### Search over biaxial strain in the (001) plane for a chosen in-plane stress of ZrO2 (P4_2/nmc)

Which biaxial strain in the (001) plane gives ZrO2 (P4_2/nmc) an in-plane stress of −15.249 GPa, within 1.000 GPa? Each run is a PBEsol calculation in Quantum ESPRESSO. The available settings are -2.4, -1.2, +1.2 and +2.4 %, and no runs can be made at other values.

At +1.2 % the calculation gives 6.534 GPa. The last result is too high, and more stretching needs more tensile stress. The next run therefore uses −1.2 % and gives −7.088 GPa. The last two points put the target near −2.6 % on a straight line. Run at −2.4 %, the nearest available, gives −14.707 GPa. This is within the tolerance, so the search ends.

The table gives every run in the order it was carried out.

```
strain (%)	in-plane stress (GPa)
1.2	6.534
-1.2	-7.088
-2.4	-14.707
```